**Matching a wanted maximum zone-centre phonon frequency without LO shift among crystals of space group P3m1 that contain arsenic**

Candidate by candidate, PBE calculations in VASP test 11 crystals of space group P3m1 that contain arsenic for a maximum zone-centre phonon frequency without LO shift within 10 cm⁻¹ of 655 cm⁻¹. Earlier calculations already give the volume per atom of each candidate, listed below.

| candidate | volume per atom (Å³) |
|---|---|
| Al2GaAs2N | 18.9 |
| HgSnAsN | 23.4 |
| Al2SbAs | 26.8 |
| ScInAsN | 20.9 |
| Ga2SbAs | 26.9 |
| B2SbAs | 16.2 |
| MgSnAs2 | 28.7 |
| Mg2CuAsP | 18.7 |
| Li3LaAsP | 18.5 |
| AlIn2As2P | 26.4 |
| In2BSb2As | 28.0 |

In earlier results for crystals of space group P3m1 that contain arsenic, candidates whose volume per atom is larger mostly have a maximum zone-centre phonon frequency without LO shift that is lower. This guides which one the search tries.

The search starts with AlIn2As2P. Its maximum zone-centre phonon frequency without LO shift is 348 cm⁻¹. The result falls short. The next candidate, B2SbAs, has a smaller volume per atom of 16.2 Å³ and yields 651 cm⁻¹. The result meets the target of 655 cm⁻¹, so this crystal is the answer.